For BP (zinc blende), the lattice thermal conductivity at 300 K depends on the biaxial strain in the (111) plane. Using PBEsol in GPAW, we search for the biaxial strain in the (111) plane that gives 514.04 W/(m K), within 10.00 W/(m K). Consider only -4.5, -3, -1.5 and 0 %, since runs at any other setting are not possible here.

We begin at -4.5 % and obtain 726.63 W/(m K). At the outermost setting the value is too high. The remaining candidates all lie on one side, and the next is -3 %. This run gives 656.90 W/(m K). Drawing a straight line through the last two results puts the target near +0.1 %. The closest setting available is 0 %. It gives 515.72 W/(m K). The value is accepted. In total, three runs were made.